## A target formation energy among crystals of four elements

The question here is which of 12 crystals of four elements has a formation energy of −0.73 eV/atom, within 0.07 eV/atom. The formation energy is calculated for one candidate at a time with N12 in VASP.

As a starting point, the workflow draws on earlier calculations of the volume per atom, listed here for every candidate.

| candidate | structure | volume per atom (Å³) |
|---|---|---|
| Hf2NbSiC4 | P3m1 | 13.5 |
| AlCd2AuSe4 | I-42m | 26.1 |
| Al2AgAuS4 | I-4 | 20.4 |
| In6Bi2Sb3P | Cm | 34.3 |
| AlCd2AgSe4 | I-42m | 26.3 |
| NaIn3P2Te2 | P-4m2 | 30.7 |
| NaCu2SbS4 | I-42m | 21.3 |
| LiGa2AgSe4 | I-4 | 23.8 |
| TiZn2GeO6 | R3 | 9.7 |
| Cu2AgSbS4 | I-42m | 20.4 |
| Co3IrSi3Ge | R3 | 11.7 |
| Ca2LiRuO6 | I4/m | 10.9 |

In earlier results for crystals of four elements, crystals whose volume per atom is larger mostly have a formation energy that is higher, which serves as a guide for the selection. The search starts with AlCd2AuSe4, and the calculation gives −0.45 eV/atom. Since the result lies above the target, a crystal with a smaller volume per atom is taken next: NaCu2SbS4, at 21.3 Å³, which gives −0.35 eV/atom. The result for NaCu2SbS4 moved away from the target, against the rule of thumb, which shows that volume per atom is not all that matters. The search continues. With the last result too high, Hf2NbSiC4 is chosen next for its smaller volume per atom of 13.5 Å³. Its calculation gives 0.03 eV/atom. For Hf2NbSiC4 the value moved away from the target, which the rule of thumb did not predict. The volume per atom therefore does not decide the outcome alone, and the search continues. Since the result lies above the target, a crystal with a smaller volume per atom is taken next: TiZn2GeO6, at 9.7 Å³, which gives −1.96 eV/atom. Following a straight line through the previous two results, the target should lie at a volume per atom near 12.0 Å³. Of the crystals not yet calculated, Co3IrSi3Ge (11.7 Å³) is closest, giving −0.75 eV/atom. This crystal satisfies the target within the tolerance, which ends the search after five runs.